Calculations with WC in Elk 10.4.9 seek the strain along [010] under uniaxial stress at which the Fermi velocity of TiW (Cmmm) equals 4.11 ×10⁵ m/s, within 0.01 ×10⁵ m/s. The crystal structures had been relaxed with PBEsol before these calculations. Runs can be made at -3, -1.5, 0, +1.5 and +3 % only.

The first run, at +3 %, gives 4.24 ×10⁵ m/s. A result that is too high at an extreme setting leaves settings on one side only. The search therefore continued with 0 %. This run gave 4.15 ×10⁵ m/s. The last two runs define a straight line. It meets the target at about -1.3 %. The next run is at -1.5 %, the nearest setting. The result is 4.11 ×10⁵ m/s. This is within the tolerance, and the search ended.